The question is which of 14 crystals that contain tantalum has a maximum zone-centre phonon frequency without LO shift of 376.72 cm⁻¹, within 20.00 cm⁻¹. I calculated the maximum zone-centre phonon frequency without LO shift with PET-OMat-S in UPET 0.3.1, one candidate at a time. Here are the candidates with their known mean atomic mass:

```
candidate	mean atomic mass (u)
HfTaSi (Pnma)	129
TaAlSe2O2 (Cmmm)	66
TaSi7C8 (R3m)	30
ZrTa2N3 (P-3m1)	83
Ta8Cr (I4/mmm)	167
NaTaH3O (P-1)	37
TaNbMoC2 (R3m)	79
Ti2TaCo8Mo (P3m1)	70
TaNb2WP4 (Amm2)	84
TiTa2NbO8 (C2/m)	53
TaW2Si6 (C2/m)	80
Ta2MoCN2 (Amm2)	83
TaRuN2 (P-6m2)	78
TaCrN2 (P3m1)	65
```

For crystals that contain tantalum, earlier results suggest that those with a higher mean atomic mass mostly have a lower maximum zone-centre phonon frequency without LO shift. That helps narrow down which candidate to try.

Starting with TaRuN2, the calculated maximum zone-centre phonon frequency without LO shift is 576.69 cm⁻¹. Since the result is above the target, I picked a crystal with a higher mean atomic mass, TaNb2WP4 with 84 u, and got 410.78 cm⁻¹. Too high. Moving to a higher mean atomic mass, the next candidate is HfTaSi (129 u), which gives 390.47 cm⁻¹. This one meets the target of 376.72 cm⁻¹, so the search ends here after three runs.